A screen of crystals of space group Imma that contain oxygen by band gap

We looked among 8 crystals of space group Imma that contain oxygen for one whose band gap came to 3.2 eV, within 0.1 eV, calculating one candidate after another with PBE+D3(BJ) in CP2K. The structures used here had first been relaxed with PBEsol. Before the search, the mean atomic mass was on hand for all candidates:

```
candidate  mean atomic mass (u)
ZnAlInO4                  38.74
ZnCdGeO4                  44.92
SnPbO3                    74.78
MgZnGeO4                  32.33
SrSnO3                    50.87
CuAgO4                    39.24
MgZnSnO4                  38.91
ZnAlGaO4                  32.30
```

The choice of candidates drew on a pattern seen earlier in crystals of space group Imma that contain oxygen: where the mean atomic mass was higher, the band gap was mostly smaller. The search began with SnPbO3, which gave 1.5 eV. With the result too low, the next pick was SrSnO3, whose mean atomic mass was lower at 50.87 u. It gave 1.9 eV. The result fell short, so a crystal with a lower mean atomic mass came next. ZnAlGaO4, at 32.30 u, gave 3.2 eV. That was close enough to 3.2 eV, so this crystal was the one the search had been looking for. It took three runs.